**Results of the elastic constant C13 search over crystals that contain tellurium**

Which of the 10 crystals that contain tellurium has an elastic constant C13 of 47.73 GPa, give or take 0.70 GPa? I checked one candidate at a time with Stillinger-Weber calculations in LAMMPS. Earlier calculations already give the mean nearest-neighbour distance of every candidate, listed below.

```
candidate            mean nearest-neighbour distance (Å)
Zn2Hg3Te4Se (R3m)                                 2.6668
Hg4TeSe2S (P-42m)                                 2.6061
CdHg3TeS3 (P3m1)                                  2.5607
Zn2Hg2TeSe2S (P3m1)                               2.5098
Zn6Te4SeS (P3)                                    2.4938
Zn3Hg3Te4Se2 (P3m1)                               2.6167
Hg2TeSe (R3m)                                     2.6770
HgZnTe2 (P3m1)                                    2.6784
Zn4Te3Se (I-42m)                                  2.5385
Cd4Te2SeS (P3m1)                                  2.6472
```

Among crystals that contain tellurium, a larger mean nearest-neighbour distance has mostly gone with a lower elastic constant C13 in earlier results. That steered which candidate I picked next.

1. The first candidate was Zn2Hg3Te4Se, and its elastic constant C13 came out as 34.94 GPa.
2. The value was below the target. Going to a smaller mean nearest-neighbour distance meant CdHg3TeS3, at 2.5607 Å, which gave 41.80 GPa.
3. Too low, so I picked Zn2Hg2TeSe2S, whose mean nearest-neighbour distance of 2.5098 Å is smaller. Its result was 48.09 GPa.

Since this is within the tolerance, this crystal is the answer, found after three runs.